The target is a maximum atomic spin moment of 3.53 μB for LuMnIn2Ni4 (R-3m), with a tolerance of 0.01 μB, and the setting to be varied is the biaxial strain in the (0001) plane. The calculations are done with PBE in GPAW 26.7.0. Runs can be carried out only at -0.8, 0, +0.8 and +1.6 %, so the answer has to be found among these settings.

At 0 %, the first run gives a value of 3.50 μB. This is too low, and a single run does not show which way the setting should move, so a second run is made at +1.6 %. It gives 3.56 μB. A linear estimate from the last two points puts the target at roughly +0.80 %. The next run is therefore made at +0.8 %, the nearest available setting, and gives 3.53 μB. This result lies close enough to the target, so no further runs are needed.